# Selection among crystals that contain carbon of a crystal with a prescribed bulk modulus

The following question is considered: which of 14 crystals that contain carbon has a bulk modulus of 224.86 GPa, within 10.00 GPa? The bulk modulus is obtained with MACE-MPA-0 in MACE, one candidate after another.

From earlier calculations, the formation energy is known for each of the candidates. The table below gives these values.

| candidate | formation energy (eV/atom) |
|---|---|
| In6Te2C3S (Cm) | 0.4097 |
| TiNb2SiC4 (P3m1) | -0.0403 |
| In4C3 (R-3m) | 1.0412 |
| LiGaC (P6_3/mmc) | 0.2349 |
| HfTa3As2C2 (P3m1) | -0.3947 |
| HfC (zinc blende) | -0.3773 |
| CuSeCN (R3m) | 0.1692 |
| TaNb4CN4 (P3m1) | -0.8753 |
| Si9C (I-4m2) | 0.1537 |
| Ta3NbC4 (P-6m2) | -0.4604 |
| Mn6ZnAlC2 (P4/mmm) | -0.1711 |
| GePb6C5 (P31m) | 1.2610 |
| Nb3CN2 (R32) | -0.7345 |
| Hf5C4N (R-3m) | -1.2212 |

The selection makes use of the observation, from earlier results for crystals that contain carbon, that a higher formation energy is mostly accompanied by a lower bulk modulus.

1. The calculation is first performed for Si9C, yielding a bulk modulus of 88.43 GPa.
2. This result is too low, so a crystal with a lower formation energy is taken next: TaNb4CN4, with a formation energy of -0.8753 eV/atom. It gives 357.48 GPa.
3. A linear estimate from the last two results puts the target at a formation energy of about -0.3681 eV/atom. The closest remaining candidate is HfC (-0.3773 eV/atom), for which 144.97 GPa is obtained.
4. If the last two results are joined by a straight line, the target corresponds to a formation energy of about -0.5645 eV/atom. Among the remaining crystals, Ta3NbC4, at -0.4604 eV/atom, lies nearest. It yields 297.78 GPa.
5. A crystal with a higher formation energy is needed because the last value is too high. The choice falls on HfTa3As2C2 (formation energy -0.3947 eV/atom), which gives 226.76 GPa.

With this, the crystal that was sought has been found.